**Tuning the lattice parameter a of Ge3Sn (Pmn2_1) by share of Ge replaced by B**

For Ge3Sn (Pmn2_1), we need the share of Ge replaced by B at which its lattice parameter a comes to 3.77 Å within 0.02 Å. We find it with LDA runs in CP2K 2026.2. The available settings are 0, 4.17, 8.33 and 16.67 %, and runs are limited to these.

We start at 4.17 % and obtain 4.04 Å. Too high so far. To find the right direction, a second run at 0 % is made, giving 4.10 Å. The result moved away from the target. Going the other way, 8.33 % gives 3.99 Å. That moved toward the target without reaching it. Further on, 16.67 % gives 3.76 Å. That is close enough to the target of 3.77 Å, and the search stops here.

Below is every run from this study, in chronological order.

| share replaced (%) | a (Å) |
|---|---|
| 4.17 | 4.04 |
| 0 | 4.10 |
| 8.33 | 3.99 |
| 16.67 | 3.76 |